The search determines the biaxial strain in the (001) plane at which the density of LaTeO (Cmce) reaches 6.750 g/cm³ to within 0.006 g/cm³, using PBEsol calculations in VASP. Values exist only at 0, +0.5, +1 and +1.5 %, with no intermediate settings.

The first run, at 0 %, gives 6.833 g/cm³. The value so far is too high. Since stretching a crystal usually lowers its density, the next run uses +1 %, which gives 6.751 g/cm³. As this lies within the tolerance, no further runs are needed. The search took two runs.